Which share of Rb replaced by K gives RbCdCl3 (cubic perovskite) the mean nearest-neighbour distance I wanted

The question is at which share of Rb replaced by K the mean nearest-neighbour distance of RbCdCl3 (cubic perovskite) reaches 2.854 Å, within 0.001 Å. I answered it with MACE-MPA-0 calculations in MACE. For this I'm restricted to runs at 0, 25, 50, 75 and 100 %.

First I tried 50 %. That gives 2.858 Å. The value is above the target, and with a single point I can't tell the direction, so I tried 100 % next, which gives 2.852 Å. The straight line through the last two results hits the target around 83 %. The closest setting is 75 %, and that gives 2.854 Å. Since this is within the tolerance, I ended the search here.

For reference, this is the full list of runs, in the order they were done.

| share replaced (%) | mean nearest-neighbour distance (Å) |
|---|---|
| 50 | 2.858 |
| 100 | 2.852 |
| 75 | 2.854 |